Matching a required mean nearest-neighbour distance within a set of crystals that contain titanium

One candidate at a time, r2SCAN+rVV10 calculations in VASP give the mean nearest-neighbour distance of 13 crystals that contain titanium, until one reaches 1.93 Å within 0.03 Å.

Each candidate's mean atomic mass is available in advance and appears in the table below.

```
candidate	mean atomic mass (u)
PbTiO3 (R3m)	60.61
TiSi2C3 (P3m1)	23.34
TiO2 (rutile)	26.62
TiMo2Se4S2 (P-3m1)	68.86
HfTiNb2C2N2 (P3m1)	58.03
TiSiC2 (Pmm2)	24.99
TiSe2 (P6_3mc)	68.60
Ti2SiO2 (I-4m2)	31.16
TiNbC2 (P4/mmm)	41.20
TiW (Cmmm)	115.85
Hf2TiS6 (P-31m)	66.36
TiRu (CsCl type)	74.47
Ti4Ni3PtGe4 (P-43m)	71.10
```

The choice of candidate follows a trend from earlier results for crystals that contain titanium: where the mean atomic mass is higher, the mean nearest-neighbour distance is mostly larger as well.

The first run, for TiMo2Se4S2, yields a mean nearest-neighbour distance of 2.50 Å. Too high. The next candidate, TiSi2C3, has a lower mean atomic mass of 23.34 u and gives 1.83 Å. Linear estimate from the last two results: a mean atomic mass of about 30.13 u. Nearest candidate left: Ti2SiO2, with 31.16 u, giving 1.97 Å. The last two results define a straight line that meets the target at a mean atomic mass of about 28.93 u. The nearest remaining candidate, TiO2 at 26.62 u, yields 1.95 Å. This crystal is the one that was looked for, and the search ends after four runs.